Target: a mean nearest-neighbour distance of 1.8548 Å for GeO2 (Pbcn), within 0.0010 Å. Variable: thickness of a film with (010) faces. Method: PBE in VASP. Runs are possible only at the following settings: 5.4, 8.1, 10.8 and 13.5 Å.

Starting point: 5.4 Å, with a result of 1.8337 Å. Because the starting setting lies at the edge of the range and its result is too low, the remaining settings all lie on one side. Of these, 8.1 Å is run next and yields 1.8425 Å.

Still short of the target, so the setting is pushed further to 10.8 Å. Result: 1.8553 Å. With this result inside the tolerance of the target, the search is complete.